Using PBEsol in GPAW 26.7.0, I calculate the formation energy of 10 crystals of space group Pn-3m one at a time until one gives 0.15 eV/atom within 0.01 eV/atom. The mean nearest-neighbour distance of each candidate is known from earlier calculations and is listed below.

```
candidate	mean nearest-neighbour distance (Å)
Cd3As2	2.74
Cu2O	1.84
Hg3P2	2.70
Cd3Bi2	2.98
Cd3P2	2.66
Zn3Sb2	2.70
Cd3Sb2	2.89
MgCd3Ge2	2.79
Ag2O	2.04
Zn3P2	2.43
```

For crystals of space group Pn-3m, a larger mean nearest-neighbour distance has mostly gone with a higher formation energy in earlier results, and this guided my choice.

1. The first candidate is Zn3Sb2, with a formation energy of 0.17 eV/atom.
2. To bring the value down, I pick Cd3P2, with a smaller mean nearest-neighbour distance (2.66 Å), and get 0.15 eV/atom.

This crystal meets the target of 0.15 eV/atom, which ends the search.